**Progress report: searching crystals of space group P-6m2 that contain selenium for a given mean nearest-neighbour distance**

Among 10 crystals of space group P-6m2 that contain selenium, I am looking for one with a mean nearest-neighbour distance of 2.603 Å, within 0.008 Å. I calculate the mean nearest-neighbour distance one candidate at a time with LDA in CP2K 2026.2. For every candidate I already have the mean atomic mass, given in this table.

| candidate | mean atomic mass (u) |
|---|---|
| Sc2CuSeS3 | 46.9 |
| InSe | 96.9 |
| GaTlTeSe | 120.2 |
| MoTeSe | 100.8 |
| CdSiSe2 | 74.6 |
| Al2SeS | 41.2 |
| TiMoSe4 | 76.6 |
| Mo2TeSe3 | 92.7 |
| VMoSe2S2 | 61.5 |
| VAsSe4 | 73.6 |

I used a trend from earlier results for crystals of space group P-6m2 that contain selenium. Those with a higher mean atomic mass mostly also have a larger mean nearest-neighbour distance.

I started with GaTlTeSe. Its mean nearest-neighbour distance comes out as 2.617 Å. Above target, so the next candidate is MoTeSe, with a lower mean atomic mass of 100.8 u. It gives 2.599 Å. This crystal meets the target of 2.603 Å, and I stopped the search here.